## Candidates for a given minimum optical phonon frequency from crystals of space group I-4

We look for a crystal among 10 crystals of space group I-4 whose minimum optical phonon frequency is 48 cm⁻¹, to within 2 cm⁻¹. Each candidate is calculated in turn, using HSE06 in the unnamed plane-wave code.

Earlier calculations give the volume per atom for every candidate. The following table lists them.

| candidate | volume per atom (Å³) |
|---|---|
| ZnAg2SnS4 | 23.29 |
| AlGaCu2Te4 | 27.65 |
| AlGaCu2S4 | 18.81 |
| NaCdAgSiS4 | 23.33 |
| Cu2ZnSnS4 | 20.22 |
| AlGaCu2Se4 | 22.05 |
| GeSnSe4 | 31.02 |
| AlCu2BS4 | 16.36 |
| LiAl2AgSe4 | 24.00 |
| NaGa2AgTe4 | 32.62 |

Earlier results for crystals of space group I-4 show that those with a larger volume per atom mostly have a lower minimum optical phonon frequency. This trend guides the choice of candidates.

First, Cu2ZnSnS4 is calculated. The result is 75 cm⁻¹. The value is above the target. The next candidate needs a larger volume per atom. GeSnSe4 has 31.02 Å³ and gives 48 cm⁻¹. This is the crystal that was looked for. No further candidates need to be checked.